Zn3Be2O5 (Imm2): the share of Zn replaced by Mg is sought at which the band gap equals 2.605 eV within 0.100 eV. Runs use PBEsol in Quantum ESPRESSO 7.5. Runs are available only at 0, 33.3, 66.7 and 100 %.

Run 1 at 100 % yields 4.077 eV. Run one sat at the edge of the available settings and came out too high. With one side left to search, 33.3 % is next. Result: 2.299 eV. The target lies between the results at 33.3 % and 100 %. Next run at 66.7 %, between the two: 3.028 eV. Settings 33.3 % and 66.7 % are neighbours, and the target 2.605 eV falls between their results. Both lie outside the tolerance, so no setting is accepted. 33.3 % comes closest, with 2.299 eV. By linear interpolation the target corresponds to roughly 47 %.